The band gap of crystals of three elements and the search for a wanted value

Which of 16 crystals of three elements has a band gap of 1.01 eV, within 0.07 eV? Calculations with AM05 in Quantum ESPRESSO 7.5 answer this, one candidate at a time. It should be said that the structures were not relaxed in these calculations but had been relaxed beforehand with PBE.

For guidance we have the mean atomic mass of each candidate, which is known in advance and given in the following table.

```json
[
  {"candidate": "TaVO5", "structure": "C2/m", "mean atomic mass (u)": 44.56},
  {"candidate": "SnPbTe2", "structure": "R-3m", "mean atomic mass (u)": 145.28},
  {"candidate": "MgSn2O3", "structure": "P2_1/m", "mean atomic mass (u)": 51.62},
  {"candidate": "TaCoMo", "structure": "P3m1", "mean atomic mass (u)": 111.94},
  {"candidate": "Al6As5P", "structure": "P31m", "mean atomic mass (u)": 47.29},
  {"candidate": "HfNiO3", "structure": "R-3", "mean atomic mass (u)": 57.04},
  {"candidate": "AlWBi", "structure": "I4mm", "mean atomic mass (u)": 139.93},
  {"candidate": "RuBiO3", "structure": "R3c", "mean atomic mass (u)": 71.61},
  {"candidate": "Fe3CoB4", "structure": "Imm2", "mean atomic mass (u)": 33.71},
  {"candidate": "Lu2InN3", "structure": "Immm", "mean atomic mass (u)": 84.46},
  {"candidate": "Ni3SnBi", "structure": "P-6m2", "mean atomic mass (u)": 100.75},
  {"candidate": "ScAlO3", "structure": "Cm", "mean atomic mass (u)": 23.99},
  {"candidate": "ScBi3O6", "structure": "P-3m1", "mean atomic mass (u)": 76.79},
  {"candidate": "PtOsO4", "structure": "Cmmm", "mean atomic mass (u)": 74.88},
  {"candidate": "TaSbO5", "structure": "Pm", "mean atomic mass (u)": 54.67},
  {"candidate": "Zn4CdSe5", "structure": "I-4m2", "mean atomic mass (u)": 76.88}
]
```

Earlier results for crystals of three elements show that those with a higher mean atomic mass mostly have a smaller band gap. This guides the choice among the candidates.

We begin with TaVO5, for which the calculation gives 1.67 eV.

The value is above the target, and the next candidate is therefore PtOsO4, whose mean atomic mass of 74.88 u is higher. Its result is 0.00 eV.

A straight line through the last two results puts the target at a mean atomic mass of about 56.54 u. Of the candidates left, HfNiO3 comes nearest, with 57.04 u, and it gives 0.78 eV.

Taking the last two results as lying on a straight line, one expects the target near a mean atomic mass of 51.78 u. We therefore calculate MgSn2O3, whose mean atomic mass of 51.62 u is the closest left, and obtain 1.22 eV.

Being too high, this points towards a higher mean atomic mass. The candidate TaSbO5, with a mean atomic mass of 54.67 u, gives 1.00 eV.

That agrees with 1.01 eV within the tolerance, so this crystal is the one we were looking for.